You wanted to know what biaxial strain in the plane normal to [001] brings the pressure of C (diamond) to −15 GPa, give or take 1 GPa. I ran r2SCAN calculations in the unnamed code to find out. The calculations can only be run at +0.5, +1, +1.5, +2, +2.5 and +3 %.

At +1.5 %, the starting point, the result was −11 GPa.

Because stretching a crystal lowers the pressure in it, a value that is too high tells you which side of the range to search. I therefore went to +2.5 % and got −18 GPa.

A linear estimate from the last two points puts the target at roughly +2.07 %, so the next run was at +2 %, the closest available setting, giving −15 GPa.

That falls within the tolerance, so no further runs were needed.